**Which of the crystals that contain palladium has the wanted Fermi velocity**

Among 14 crystals that contain palladium, we looked for one with a Fermi velocity of 6.29 ×10⁵ m/s, allowing 0.20 ×10⁵ m/s, and evaluated the candidates one by one with PBEsol in VASP.

From earlier calculations, the candidates have the following values of volume per atom.

| candidate | structure | volume per atom (Å³) |
|---|---|---|
| TiPd | P2_1/m | 15.1 |
| FePd2Pt | Heusler | 14.3 |
| GaAuPdSn | P3m1 | 19.2 |
| Ni3Pd | P-6m2 | 11.7 |
| VPd | P4/mmm | 13.6 |
| TaPd | P4/nmm | 16.1 |
| CoPd3 | Cu3Au type | 13.7 |
| AgAuPdSn | P3m1 | 20.3 |
| TiAgPdSi | F-43m | 14.8 |
| CoCuPdSn | P3m1 | 15.8 |
| AgPd2Sn | P4/mmm | 16.4 |
| PdRu | P4/mmm | 13.9 |
| LiPd | R-3m | 13.5 |
| ScPd | CsCl type | 17.4 |

Among crystals that contain palladium, a larger volume per atom has mostly gone with a higher Fermi velocity in earlier results, and this guides which candidate to try.

The first candidate is CoCuPdSn, whose Fermi velocity comes out as 1.64 ×10⁵ m/s. Since the result is too low, we chose AgAuPdSn, whose volume per atom is larger at 20.3 Å³, and obtained 7.70 ×10⁵ m/s. A linear estimate from the last two results points to a volume per atom of about 19.3 Å³. Among those left, GaAuPdSn (19.2 Å³) is closest, with a result of 8.86 ×10⁵ m/s. The outcome for GaAuPdSn runs against the rule of thumb, showing that the volume per atom does not account for everything. The search continued. Since the result is too high, we chose TaPd, whose volume per atom is smaller at 16.1 Å³, and obtained 4.49 ×10⁵ m/s. The last two results, taken on a straight line, call for a volume per atom near 17.4 Å³, and the best match remaining, ScPd with 17.4 Å³, gives 6.27 ×10⁵ m/s. That is close enough to the target, 6.29 ×10⁵ m/s, and the search ends with this crystal after five runs.